# Setting the uniaxial stress of LaY2ScO6 (R3) through control of strain along [11-20] under uniaxial stress

Calculations with MACE-MPA-0 in MACE serve to establish the strain along [11-20] under uniaxial stress at which LaY2ScO6 (R3) attains a uniaxial stress of -3.235 GPa, within 0.300 GPa. The available runs are restricted to the settings -2, -1, +1 and +2 %.

The search starts at +1 %, where the result is 1.738 GPa. As the current value is too high and more stretching needs more tensile stress, the search moves to -1 %. The result there is -1.657 GPa.

A linear estimate from the last two runs places the target near -1.9 %. The closest setting available, -2 %, yields -3.255 GPa. With this result the target of -3.235 GPa is met within the tolerance, and the search ends.